# Finding a crystal with a chosen lattice parameter a among crystals with the rock-salt structure that contain sulfur

Among 8 crystals with the rock-salt structure that contain sulfur, we look for one with a lattice parameter a of 5.794 Å within 0.020 Å, calculating the lattice parameter a with r2SCAN+rVV10 in VASP for one candidate at a time.

We start from the known mean atomic mass of the candidates, listed below.

```json
[
  {"candidate": "ZrS", "mean atomic mass (u)": 62},
  {"candidate": "CaS", "mean atomic mass (u)": 36},
  {"candidate": "LaS", "mean atomic mass (u)": 85},
  {"candidate": "ScS", "mean atomic mass (u)": 39},
  {"candidate": "YS", "mean atomic mass (u)": 60},
  {"candidate": "SnS", "mean atomic mass (u)": 75},
  {"candidate": "ZnS", "mean atomic mass (u)": 49},
  {"candidate": "GaS", "mean atomic mass (u)": 51}
]
```

Among crystals with the rock-salt structure that contain sulfur, a higher mean atomic mass mostly goes with a larger lattice parameter a, according to earlier results. The search uses this to pick the next candidate.

The first candidate is LaS, and its lattice parameter a comes out as 5.865 Å.

The value exceeds the target, so we move to SnS, whose mean atomic mass of 75 u is lower. It gives 5.780 Å.

This crystal meets the target of 5.794 Å, and the search stops.